# A search over crystals that contain aluminium for a given Young's modulus

Which of the 8 crystals that contain aluminium reaches a Young's modulus of 233.44 GPa, within 7.00 GPa? The candidates are calculated in turn with PET-OMat-S, using UPET. Values of the formation energy from earlier calculations are available for all candidates and are listed below.

```
candidate   structure  formation energy (eV/atom)
YScAlN3          Pmmm                     -1.4588
AlIn2PN2           Pm                     -0.1909
Al4SbAsP2         R3m                     -0.4163
Al8Sn3C3         C2/m                      0.2204
AlGa2BiP4          Pm                     -0.1879
Al7As5P2          R3m                     -0.5155
Al3Co2Ni2        R-3m                     -0.1161
AlInCo2Cu2      P-6m2                      0.0369
```

Among crystals that contain aluminium, a higher formation energy has mostly been found together with a lower Young's modulus in earlier results. The search makes use of this.

Starting with AlInCo2Cu2, the Young's modulus is found to be 102.18 GPa. The result falls short of the target. The next candidate therefore has a lower formation energy: Al7As5P2 (-0.5155 eV/atom), which gives 103.97 GPa. Too low. We move to a lower formation energy and take YScAlN3, whose formation energy is -1.4588 eV/atom. The result is 285.93 GPa. The search is therefore concluded without a crystal that meets the target of 233.44 GPa. On the evidence collected and by the search rule, the formation energy of the wanted crystal should lie between -1.4588 eV/atom and -0.5155 eV/atom. No candidate that has not yet been computed lies in this range. Of the crystals examined, YScAlN3 came closest, with 285.93 GPa.